## Screening crystals that contain gallium for a chosen formation energy

The search covers 10 crystals that contain gallium, looking for a formation energy of -0.10 eV/atom within 0.02 eV/atom. I calculated the formation energy for one candidate at a time, with PBE+D3(BJ) in SIESTA 5.4.2. From earlier calculations, the mean nearest-neighbour distance of each candidate is already known:

| candidate | mean nearest-neighbour distance (Å) |
|---|---|
| Ga4SbAsP2 (P-42m) | 2.45 |
| GaIn2Se2S (Cm) | 2.55 |
| Ga4As3P (Pm) | 2.43 |
| AlGaIn2Sb3As (Amm2) | 2.62 |
| AlGa3Sb4 (Cm) | 2.67 |
| Ga2SbAs (P3m1) | 2.53 |
| Al2Ga2In4SbAs7 (Amm2) | 2.54 |
| Ga7SbAs2P4 (Cm) | 2.40 |
| Zn3AlGaN4 (Cc) | 1.90 |
| Al2GaInO6 (Cm) | 1.88 |

Earlier results for crystals that contain gallium show that those with a larger mean nearest-neighbour distance mostly have a higher formation energy. That gives a sensible way to choose which candidate to try.

The first candidate is Ga4As3P, and its formation energy comes out at -0.33 eV/atom.

That is too low, so the next candidate should have a larger mean nearest-neighbour distance: Ga2SbAs, with a mean nearest-neighbour distance of 2.53 Å. It gives -0.17 eV/atom.

The last two results, joined by a straight line, reach the target at a mean nearest-neighbour distance near 2.57 Å. GaIn2Se2S is the nearest remaining candidate, at 2.55 Å, and comes out at -0.56 eV/atom.

The rule of thumb did not hold for GaIn2Se2S, whose value moved away from the target. The mean nearest-neighbour distance is only part of the picture, and the search goes on. Since the value falls short, the next candidate is AlGa3Sb4, whose mean nearest-neighbour distance of 2.67 Å is larger. The result is -0.11 eV/atom.

This crystal is the answer, since its result is within the tolerance of the target.